The aim is to find the pressure at which Rh (fcc) has a shortest interatomic distance of 2.619 Å to within 0.004 Å, using LDA in the unnamed plane-wave code. Calculations can only be run at the following settings: -2, -1, 0, 0.9, 2.1, 4.5, 9, 15, 22.5 and 30 GPa.

The run at 0 GPa comes out at 2.654 Å. The value so far is too high. Since pressure usually brings the atoms closer together, the next run uses 15 GPa, which gives 2.617 Å. Close enough to 2.619 Å, so the search is complete. Interpolated between the runs, 14.189 GPa would give 2.619 Å exactly.